Target: an ionisation energy of 6.7 eV, within 0.2 eV. Candidates: 10 films with (001) faces. Each is calculated in turn with PBE, using CP2K. The crystal structures were relaxed beforehand with r2SCAN. From earlier calculations, the candidates have the following band gaps:

```
candidate,crystal structure,film,band gap (eV)
YN(001),rock salt,12.3 Å,0.199
CsI3(001),Pnma,10.5 Å,1.867
Li2TiF6(001),P4_2/mnm,18.1 Å,4.570
SnO2(001),Pbcn,5.3 Å,0.899
NaBF4(001),Cmcm,13.7 Å,7.923
Al2Si2O7(001),C2/c,8.8 Å,4.681
MgTiO3(001),C2/m,19.1 Å,2.828
MgTi2O5(001),Cmcm,10.0 Å,2.211
HfO2(001),Pnma,9.8 Å,3.848
Sc2AlN3(001),C2/m,17.7 Å,0.643
```

In earlier results for films with (001) faces, band gaps and ionisation energies mostly rise together. A larger band gap thus suggests a higher ionisation energy. Li2TiF6(001) is calculated first and gives 8.3 eV. To lower the result, the next crystal has a smaller band gap: MgTi2O5(001), 2.211 eV, giving 6.2 eV. Drawing a straight line through the last two results gives a band gap of about 2.773 eV. The closest remaining crystal is MgTiO3(001), at 2.828 eV, with 6.6 eV. This is the crystal sought, and the search stops here after three runs.